### Tuning the mean nearest-neighbour distance of Li3Sb (Fm-3m) through the biaxial strain in the (001) plane

At which biaxial strain in the (001) plane does Li3Sb (Fm-3m) reach a mean nearest-neighbour distance of 2.8253 Å, within 0.0010 Å? This is answered with PBEsol calculations in Quantum ESPRESSO 7.5. Only the settings -1.6, -0.8, 0, +0.8 and +1.6 % are available for calculation.

The first run, at 0 %, gives 2.8107 Å. The last result was too low. The relevant physical fact is that stretching a crystal usually moves its atoms apart. Accordingly, +0.8 % was chosen next. This run gave 2.8179 Å. A linear estimate from the last two runs places the target near +1.62 %. The run at +1.6 %, the nearest available setting, gives 2.8254 Å. This is within the tolerance. The search is complete.